Goal: a density of states near the Fermi level of 0.51 states/eV per atom for MgSiAs2 (R-3m), within 0.01 states/eV per atom, by varying the biaxial strain in the (0001) plane. All runs use WC in FLEUR. Structure relaxation was done separately, with PBEsol. Calculations can be run at 0, +1, +2 and +3 % and at no other settings.

A first run at 0 % yields 0.40 states/eV per atom. Result of the first run, at the edge of the range: too low. The search therefore moves to the only side left and runs +2 %, obtaining 0.47 states/eV per atom. From a straight line through the last two results, the target lies near +3.1 %. At +3 %, the closest available setting, the result is 0.51 states/eV per atom. With this result inside the tolerance, the search for 0.51 states/eV per atom is complete.